Which of 11 crystals of space group P-43m has an effective electron mass of 0.5 mₑ, within 0.1 mₑ? To find out, the effective electron mass was calculated for one candidate after another with PBEsol in VASP 6.6.1. The table below lists the minimum direct gap of each candidate, taken from earlier calculations.

| candidate | minimum direct gap (eV) |
|---|---|
| Li4BrN | 0.73 |
| Hf3TiO8 | 3.47 |
| Mg3CdSe4 | 1.93 |
| Mg3ZnSe4 | 2.08 |
| NbCu3S4 | 2.10 |
| Mg3HgSe4 | 1.33 |
| Sc3AlN4 | 2.45 |
| K4SnS4 | 1.96 |
| AlIn3P4 | 1.20 |
| Na2Cd3Se4 | 0.90 |
| Li2Zn3Te4 | 1.37 |

The choice of candidates was guided by earlier results for crystals of space group P-43m, in which a larger minimum direct gap is mostly accompanied by a larger effective electron mass.

The first candidate is Mg3CdSe4, and its effective electron mass comes out as 0.2 mₑ. The value is below the target, so the next candidate has a larger minimum direct gap. This is Sc3AlN4 (2.45 eV), which gives 0.5 mₑ. Since this is within the tolerance, the search ended here with the crystal that was being looked for, having needed two runs.